**Picking from crystals of four elements by minimum direct gap**

Target minimum direct gap: 2.05 eV, within 0.10 eV. Candidates: 12 crystals of four elements. Calculated one by one, G0W0@r2SCAN, VASP 6.6.1. Crystal structures: relaxed with r2SCAN first. The values here were calculated on those. Mean atomic mass for all candidates, known beforehand:

\begin{tabular}{lrr}
\hline
candidate & structure & mean atomic mass (u) \\
\hline
HfSi2GeO8 & Pm & 36 \\
ScGaAg2S4 & I-42m & 57 \\
AlIn2AsP2 & Cm & 66 \\
ScTaPb2O6 & Pmm2 & 74 \\
Al4SeC2S & I-4 & 30 \\
TaPb2BiO6 & Pmm2 & 90 \\
TaNbH2O6 & R3 & 37 \\
LaScAl2O6 & P-3m1 & 33 \\
B7Sb2As2P3 & R3m & 40 \\
Sc2AlInN4 & C2/m & 36 \\
Cd2Pb2TeS3 & R3m & 108 \\
Rb2Mg2SbP & P4mm & 62 \\
\hline
\end{tabular}

Earlier results on crystals of four elements: as the mean atomic mass rises, the minimum direct gap mostly falls. A higher mean atomic mass usually means a smaller minimum direct gap. This guides which candidate to try. First candidate: ScTaPb2O6. Minimum direct gap: 3.60 eV. Over target, so higher mean atomic mass next. Candidate Cd2Pb2TeS3, mean atomic mass 108 u. Result: 1.64 eV. Too low a result points to a lower mean atomic mass, and TaPb2BiO6, at 90 u, is calculated next, yielding 2.00 eV. The crystal we looked for is found. The search ends.